Finding the pressure at which GaBPN (P3m1) reaches a set lattice parameter a

This search looks for the pressure at which the lattice parameter a of GaBPN (P3m1) equals 3.1869 Å within 0.0060 Å. Each run is a PBEsol calculation in GPAW. In this workflow I am limited to the settings 0, 5, 10 and 15 GPa.

Starting at 0 GPa, I get 3.1996 Å. The value so far is too high. Since pressure usually shortens the lattice parameters, I moved to 10 GPa, which gave 3.1406 Å. The results at 0 GPa and 10 GPa bracket the target. A run at 5 GPa, in between, gives 3.1685 Å. This search found no setting within the tolerance. The target, 3.1869 Å, lies between the results of the neighbours 0 GPa and 5 GPa. I keep 0 GPa as the closest, with 3.1996 Å, and a linear estimate between the two gives about 2.0 GPa.